**A screen of crystals of space group I-4m2 that contain arsenic by elastic constant C11**

Our aim was to find a candidate among 10 crystals of space group I-4m2 that contain arsenic with an elastic constant C11 within 3 GPa of 82 GPa. The calculations were done one crystal at a time in UPET 0.3.1 with PET-OMat-S.

Earlier calculations give us the mean nearest-neighbour distance of each candidate, listed in the following table.

| candidate | mean nearest-neighbour distance (Å) |
|---|---|
| Ga2BAsP2 | 2.241 |
| Ga2InAs2P | 2.489 |
| Al3AsP2 | 2.406 |
| In5As2P3 | 2.608 |
| In5SbAs4 | 2.707 |
| Al2BAsP2 | 2.245 |
| Al2InAs2P | 2.480 |
| Al3Ga2SbAs4 | 2.514 |
| In2BAsP2 | 2.356 |
| NaFeNiAs2 | 2.494 |

Previous results for crystals of space group I-4m2 that contain arsenic suggest that the mean nearest-neighbour distance and the elastic constant C11 tend to move in opposite directions: a larger mean nearest-neighbour distance mostly means a lower elastic constant C11. We let this guide our choice. We started with Al3Ga2SbAs4, which gives 114 GPa. The value is above the target, so we picked In5SbAs4, which has a larger mean nearest-neighbour distance (2.707 Å). Its result is 81 GPa. Since this is within the tolerance of the target, we can stop here.